The task: find among 10 crystals of space group I-4m2 one whose minimum optical phonon frequency is 57.28 cm⁻¹, within 4.00 cm⁻¹. I worked through the candidates one at a time with PBE in GPAW. Earlier calculations already give the mean nearest-neighbour distance of each candidate, and I have collected them in the table below.

| candidate | mean nearest-neighbour distance (Å) |
|---|---|
| MgHg2Te3 | 2.847 |
| GaIn2Sb3 | 2.786 |
| Ga2InSb3 | 2.727 |
| AlGa2SbAs2 | 2.536 |
| RbMg2AsS | 2.607 |
| Al3Sb2As | 2.604 |
| Zn2CdSe2S | 2.468 |
| LaTaSi2O8 | 1.762 |
| ZrGeO4 | 1.952 |
| HfSi2SnO8 | 1.731 |

In earlier results for crystals of space group I-4m2, a larger mean nearest-neighbour distance is mostly paired with a lower minimum optical phonon frequency. I used that pattern to decide which candidate to try.

1. I started with RbMg2AsS, which gives 46.78 cm⁻¹.
2. That is too low, so next comes a crystal with a smaller mean nearest-neighbour distance: AlGa2SbAs2, with 2.536 Å. It gives 57.96 cm⁻¹.

This is the crystal I was looking for, and the search ends after two runs.